A screen of crystals of the Cu3Au type that contain gold by Grüneisen parameter

Among 11 crystals of the Cu3Au type that contain gold, one was sought with a Grüneisen parameter of 2.23, within 0.03. The PET-OMAD-S calculations, run in UPET 0.3.1, took one candidate at a time. Previous calculations supplied the starting point, namely the Debye temperature of each candidate, listed here.

| candidate | elastic Debye temperature (K) |
|---|---|
| Au3Pd | 182.7 |
| Ag3Au | 234.6 |
| CuAu3 | 190.0 |
| AgAu3 | 169.0 |
| AuPt3 | 187.3 |
| LiAu3 | 217.0 |
| AuPd3 | 228.7 |
| CdAu3 | 138.2 |
| Au3Pt | 157.2 |
| Cu3Au | 281.0 |
| Au3Rh | 174.9 |

For crystals of the Cu3Au type that contain gold, earlier results suggested that a higher Debye temperature usually meant a smaller Grüneisen parameter, so the search followed that lead.

1. The calculation for CdAu3, the first candidate, gave 2.89.
2. With the result too high, the next pick was AuPd3, whose Debye temperature was higher at 228.7 K. It gave 2.23.

The match was close enough to 2.23, and the search among the crystals ended with this one.